## Finding the biaxial strain in the (001) plane that gives Al2GaIn5N8 (Cm) the wanted volume per atom

The task is to find the biaxial strain in the (001) plane at which the volume per atom of Al2GaIn5N8 (Cm) reaches 13.06 Å³, within 0.03 Å³. We answer this with r2SCAN calculations in VASP. The available settings are -3.6, -2.4, -1.2 and 0 %. Nothing in between can be computed.

The first run, at -2.4 %, gives 13.24 Å³. It helps to remember that stretching a crystal usually gives it more volume. Our value is too high, so -3.6 % is the next setting on the right side, and it gives 13.04 Å³. The result lies within the tolerance, which completes the search.